For HfTiSi2 (Pmn2_1), we look for the biaxial strain in the (001) plane at which the volume per atom comes to 15.55 Å³, allowing a deviation of 0.03 Å³. Each run uses PBE in the unnamed plane-wave code. Calculations are available only at the following settings: -2.25, -1.5, -0.75 and 0 %.

We begin at -0.75 % and obtain 15.88 Å³.

So far the result is too high. We know that stretching a crystal usually gives it more volume. Following that, the next run uses -2.25 % and yields 15.53 Å³. With 15.53 Å³ at -2.25 %, the target is met. In total, two runs were needed.